In this example we wanted to know at which pressure the change in volume per atom of AlCu (CsCl type) reached -2.9 %, within 0.2 %. We answered this with optB86b-vdW calculations in VASP 6.6.1. We could only run calculations at 2, 4, 6 and 8 GPa, so we limited the search to these settings.

We began with a run at 2 GPa, which gave -1.6 %. We had started at one end of the range, and the result there was already too high. Because no setting lay further out on that side, the search could only continue in the other direction. The next run used 6 GPa and returned -4.4 %. Using a linear estimate from the last two runs, we expected the target at about 3.9 GPa. The run at 4 GPa, the nearest available setting, gave -3.0 %. This was within the tolerance, so the search stopped here.

To review the procedure, the table below shows every run in the order in which it was performed.

```
pressure (GPa)  change in volume (%)
2                               -1.6
6                               -4.4
4                               -3.0
```